Finding the biaxial strain in the (0001) plane that gives Ti3WC4 (R-3m) the wanted strain normal to the plane

Our question is this: which biaxial strain in the (0001) plane brings the strain normal to the plane of Ti3WC4 (R-3m) to -1.37 %, to within 0.10 %? To find out, we run calculations with PET-OMat-S in UPET. Only the settings -2, -1, +1 and +2 % can be used for the runs, so we have to pick from this list.

The first run, at -1 %, gives 0.67 %.

The current result is too high. We can use what we know, namely that a crystal that is stretched in a plane usually gets thinner across it, to pick +1 % as the next setting. It gives -0.66 %.

A linear estimate based on the last two runs points to about +2.1 %. At +2 %, the nearest available setting, the result is -1.31 %.

This result is within the tolerance, and we are done after three runs.

Here are all the runs from this walkthrough, shown in the order we ran them.

| strain (%) | normal strain (%) |
|---|---|
| -1 | 0.67 |
| 1 | -0.66 |
| 2 | -1.31 |